We searched among 10 films with (11-20) faces for one with a surface energy of 0.386 J/m², within 0.060 J/m², calculating the surface energy with PET-MAD-S 1.6+D3(BJ) in UPET 0.3.1 for one candidate at a time. The following table gives, for each candidate, the mean nearest-neighbour distance known from earlier calculations.

| candidate | crystal structure | film | mean nearest-neighbour distance (Å) |
|---|---|---|---|
| HfSiC2(11-20) | P3m1 | 6.6 Å | 1.9310 |
| YAlN2(11-20) | R-3m | 8.0 Å | 2.0569 |
| YAlO3(11-20) | R-3c | 10.6 Å | 1.9316 |
| AlGaIn2P4(11-20) | P3m1 | 4.0 Å | 2.3667 |
| Al2SbP(11-20) | R3m | 10.3 Å | 2.4216 |
| Zn2TeSe(11-20) | R3m | 4.2 Å | 2.4299 |
| MgZnO2(11-20) | P3m1 | 6.6 Å | 1.9010 |
| Na6BiSb(11-20) | P-6m2 | 8.0 Å | 3.0373 |
| CdHg4Te5(11-20) | R3m | 4.6 Å | 2.7555 |
| Na2PdC2(11-20) | P-3m1 | 4.5 Å | 1.8650 |

Earlier results for films with (11-20) faces show that those with a larger mean nearest-neighbour distance mostly have a lower surface energy, and this trend guided the choice among the candidates.

1. For the first candidate, AlGaIn2P4(11-20), we obtain a surface energy of 0.725 J/m².
2. The value exceeds the target, and we therefore selected Zn2TeSe(11-20), whose mean nearest-neighbour distance of 2.4299 Å is larger. Its calculation gives 0.422 J/m².

Its value matches the target of 0.386 J/m² within the tolerance, so this is the crystal that was sought.